UPET calculations with PET-MAD-S 1.6 guide the search. The target is a volume per atom of 25.373 Å³ for CdS (zinc blende), within 0.030 Å³. We vary the biaxial strain in the (001) plane. The runs exist for -3.6, -2.4, -1.2 and 0 %, and for no other settings.

At -1.2 % the calculation gives 25.215 Å³. Our current result is too low. Because stretching a crystal usually gives it more volume, we choose 0 % next. That run gives 25.361 Å³. This is close enough. We end the search here.